The target is a minimum direct gap of 1.183 eV for Ge2TeSe (single layer), with a tolerance of 0.020 eV. The setting varied is biaxial strain in its plane. Each run is an r2SCAN+rVV10 calculation in VASP. Calculations can be run at 0, +1.5, +3 and +6 % and at no other settings.

At 0 %, the first result is 0.814 eV. The search began at the end of the range. That first value was too low. So the remaining settings all lie on one side. Next comes +3 %, which gives 1.019 eV. By a straight line through the last two results, the target lies at about +5.4 %. +6 % is the nearest setting that can be used. It gives 1.169 eV. The result meets the target within the tolerance. No further runs are needed.

The following table collects the runs discussed above, from first to last.

```
strain (%),minimum direct gap (eV)
0,0.814
3,1.019
6,1.169
```